Worked example: choosing among films that contain cadmium by electron affinity

Using PBE calculations in Quantum ESPRESSO 7.5, one crystal at a time, we look among 14 films that contain cadmium for an electron affinity of 4.8 eV, within 0.1 eV.

Earlier calculations give the band gap of each candidate, as listed in the table below.

| candidate | crystal structure | film | band gap (eV) |
|---|---|---|---|
| ZnCdO2(010) | Cm | 3.4 Å | 1.44 |
| Li2ZnCdP2(11-20) | R3m | 4.2 Å | 1.41 |
| Cd3TeSeS(010) | Imm2 | 4.4 Å | 1.62 |
| MgCd4Te5(100) | Imm2 | 7.0 Å | 1.63 |
| MgZn2CdO4(010) | Cm | 5.1 Å | 1.50 |
| CdSbS2Cl(001) | Pnma | 12.8 Å | 0.92 |
| Mg4CdS5(11-20) | R3m | 4.1 Å | 3.14 |
| Cd4HgS5(100) | I-4m2 | 6.3 Å | 1.41 |
| Cd3TeSe2(110) | – | 13 Å, Te at the surface | 0.88 |
| MgCd3O4(010) | Cm | 8.9 Å | 0.96 |
| CdSnSbP(11-20) | R3m | 4.4 Å | 0.93 |
| MgZnCdTe3(11-20) | P3m1 | 6.8 Å | 1.81 |
| MgZn4CdO6(010) | Cm | 15.1 Å | 1.17 |
| ZnCd2Se2S(010) | Cm | 6.3 Å | 1.65 |

Earlier results for films that contain cadmium show that band gap and electron affinity mostly move in opposite directions, so that a larger band gap tends to go with a smaller value of electron affinity. We use this to guide the choice among the candidates.

The first candidate is Cd4HgS5(100), and its electron affinity comes out as 4.4 eV. Since the result is too low, we choose MgCd3O4(010), whose band gap of 0.96 eV is smaller. The calculation gives 4.8 eV. We have therefore found the crystal we were looking for, after two runs in total.